We seek the biaxial strain in the (0001) plane at which the density of states near the Fermi level of CoCu5Sn6 (R-3) equals 0.460 states/eV per atom to within 0.006 states/eV per atom. The calculations use PBE as implemented in VASP. Runs are limited to -3, -1.5, 0, +1.5 and +3 %, and no intermediate settings are available.

Starting at -1.5 %, we obtain 0.431 states/eV per atom.

Because this is below the target and one run cannot show the trend, a second run at 0 % is needed. It yields 0.457 states/eV per atom. The result is within the tolerance of the target value, so no further runs are needed.